A search is made among 9 crystals of space group Pm that contain chlorine for a bulk modulus of 10.11 GPa, within 0.90 GPa. One candidate at a time is calculated, with PET-MAD-S 1.6 in UPET. The candidates and their formation energy, taken from earlier calculations:

| candidate | formation energy (eV/atom) |
|---|---|
| Na8Tl2Br2ClF7 | -2.3659 |
| Ca4Cl5F3 | -3.2418 |
| Sc2Br3Cl3 | -2.1904 |
| CsSrBr2Cl | -2.4758 |
| Y2Br3Cl3 | -2.4495 |
| Ba4ClF7 | -3.9812 |
| Cd4AsPCl2 | -0.5219 |
| Ca4BrClF6 | -3.8064 |
| CsRbGe2Cl6 | -1.5305 |

Earlier results for crystals of space group Pm that contain chlorine show that those with a higher formation energy mostly have a lower bulk modulus. This was used to guide the choice.

The search starts with CsSrBr2Cl, for which a bulk modulus of 17.41 GPa is obtained.

Too high. Next comes CsRbGe2Cl6, whose formation energy is higher (-1.5305 eV/atom). Result: 10.67 GPa.

The search is complete after two runs: CsRbGe2Cl6 gives 10.67 GPa.